Using PET-OMat-S in UPET 0.3.1, we search for the biaxial strain in the (001) plane at which the volume per atom of LaNiSi (I4_1md) equals 20.15 Å³ within 0.03 Å³. Calculations can be run at -4.5, -3, -1.5 and 0 % and at no other settings.

At 0 %, the first run gives 20.37 Å³.

The value so far is too high. Since stretching a crystal usually gives it more volume, the next run used -3 %, which gave 19.97 Å³.

The last two runs, joined by a straight line, point to about -1.7 %. The nearest setting available is -1.5 %, which gives 20.16 Å³.

The target, 20.15 Å³, is met within tolerance. Search complete.